Using PBEsol in VASP, we look for the strain along [0001] under uniaxial stress at which the volume per atom of Fe2SbTe (P-6m2) comes to 16.730 Å³, with a tolerance of 0.010 Å³. Only the settings -1.6, -0.8, 0, +0.8 and +1.6 % are open to us for calculations.

The search starts at 0 %, where the result is 16.828 Å³. The current value is too high, and stretching a crystal usually gives it more volume. The next setting is therefore -1.6 %. It returns 16.727 Å³. The search stops here, with two runs in total, because this value matches 16.730 Å³ closely enough.